Task: determine the biaxial strain in the (0001) plane for which the Fermi velocity of VN (wurtzite) equals 2.260 ×10⁵ m/s to within 0.004 ×10⁵ m/s, using PBE calculations in CP2K. The available settings are 0, +0.5, +1 and +1.5 %. Runs cannot be performed anywhere else.

At 0 % the result is 2.229 ×10⁵ m/s.

Since the first run was already at an end of the range and came out too low, all remaining settings lie on one side. +1 % is next and gives 2.262 ×10⁵ m/s.

This falls within the tolerance, which ends the search.